## Dependence of the pressure of BN (P6_3/mmc) on biaxial strain in the plane normal to [001]

This section determines, by PBE+D3(BJ) calculations in the unnamed plane-wave code, the biaxial strain in the plane normal to [001] for which the pressure of BN (P6_3/mmc) is 25.4 GPa, within 1.0 GPa. No settings other than -3, -2.4, -1.8 and -0.6 % are accessible to calculation.

At -1.8 %, the first run yields 14.2 GPa. At this stage the result was too low. It is known that stretching a crystal lowers the pressure in it. Accordingly, the search moved to -2.4 %, where the calculated value was 19.6 GPa. A straight line through the last two runs reaches the target at about -3.04 %. The nearest available setting, -3 %, gives 25.3 GPa. As this is within the tolerance of the target value, no further runs were made. The search required three runs.

The runs described above are listed in the following table in the order in which they were carried out.

| strain (%) | pressure (GPa) |
|---|---|
| -1.8 | 14.2 |
| -2.4 | 19.6 |
| -3 | 25.3 |